The task is to find, among 14 crystals of three elements, one whose density is 10.390 g/cm³ to within 0.200 g/cm³. Each candidate is calculated separately with PBE in VASP 6.6.1.

Below, each candidate is listed with its mean atomic mass, which is known beforehand.

```
candidate	mean atomic mass (u)
CeClO (Cmme)	64
MnAl2O4 (spinel)	25
TaSi3Ge4 (P-43m)	69
HfTi3N2 (Amm2)	58
Nb4CoP (P4/mcc)	77
NiAuSn2 (P-3m1)	123
BaTiSe3 (Amm2)	84
Cs2PbF6 (Fm-3m)	65
LiSbSe2 (Cm)	72
GeSn6C5 (Cm)	70
Co2Ni4Pd (R-3m)	66
TaGa6W (C2/m)	98
Pb6SeS5 (P-3m1)	124
Nb2CuIr (Pmm2)	110
```

The choice is guided by earlier results for crystals of three elements, in which a higher mean atomic mass mostly comes with a higher density.

The first candidate is Co2Ni4Pd, with a density of 9.338 g/cm³.

Since the value is too low, we choose Nb4CoP, whose mean atomic mass is higher, at 77 u. Its result is 8.140 g/cm³.

This runs against the rule of thumb: Nb4CoP takes us further from the target. Other factors besides the mean atomic mass play a part, so the search goes on. To bring the value up, we pick a crystal whose mean atomic mass is higher: Nb2CuIr, at 110 u. The result is 11.599 g/cm³.

A straight line through the last two results puts the target at a mean atomic mass of about 98 u. Among the remaining candidates, TaGa6W comes nearest, with 98 u, and gives 10.286 g/cm³.

Its value matches the target of 10.390 g/cm³ within the tolerance, and the search stops after four runs.